# Which of the crystals that contain tin has the wanted volume per atom?

This search goes through 9 crystals that contain tin, calculating one volume per atom at a time with PBEsol in GPAW, until one comes within 0.5 Å³ of 22.7 Å³.

The following table shows the known mean atomic mass of each candidate.

| candidate | structure | mean atomic mass (u) |
|---|---|---|
| TiSnC2 | R-3m | 48 |
| TiGe2SnO6 | R3m | 41 |
| InCu2Sn | P4/mmm | 90 |
| TiSnS4 | Cmmm | 49 |
| Si2GeSnC2 | Cm | 45 |
| CdSnSe | Cmme | 103 |
| Li2AuSn | F-43m | 82 |
| CuSn | P4/nmm | 91 |
| Si3Sn5 | P3m1 | 85 |

In earlier results for crystals that contain tin, the mean atomic mass and the volume per atom mostly rise together, so a higher mean atomic mass points to a larger volume per atom. This guides the choice. First, we calculate TiSnC2. The result is 11.6 Å³. The value falls short of the target, so we go to a higher mean atomic mass. For CuSn (mean atomic mass 91 u), the result is 18.4 Å³. The value lies below the target. We therefore choose a crystal with a higher mean atomic mass, namely CdSnSe (103 u), which gives 24.9 Å³. After three runs, the search ends without a match. From the results so far and the rule that guided the search, the crystal we are looking for should have a mean atomic mass between 91 u and 103 u. However, none of the untried candidates falls in that range. The closest result was that of CdSnSe, at 24.9 Å³.